At what pressure does K2NbSbO6 (P4/mmm) have a lattice parameter c of 7.7695 Å, within 0.0100 Å? This is determined by calculation, using PET-MAD-S 1.6+D3(BJ) in UPET. The settings that can be calculated are 0, 5, 10, 15 and 20 GPa. Values in between cannot be run.

At 0 GPa the result is 7.9215 Å.

The result stands too high, and pressure usually shortens the lattice parameters. On that basis 5 GPa is chosen next and gives 7.8521 Å.

On a linear estimate the target lies at roughly 11.0 GPa, so the next run was at 10 GPa. It gives 7.7912 Å.

The change was in the right direction but insufficient, so we went on to 15 GPa, which gives 7.7368 Å.

Neither 10 GPa nor 15 GPa gives a result within tolerance, although the target of 7.7695 Å lies between them and no setting sits between the two. The closer of the pair is 10 GPa, with 7.7912 Å. Interpolating linearly gives an estimate of about 12.0 GPa.

The table below lists each run in turn, from first to last.

| pressure (GPa) | c (Å) |
|---|---|
| 0 | 7.9215 |
| 5 | 7.8521 |
| 10 | 7.7912 |
| 15 | 7.7368 |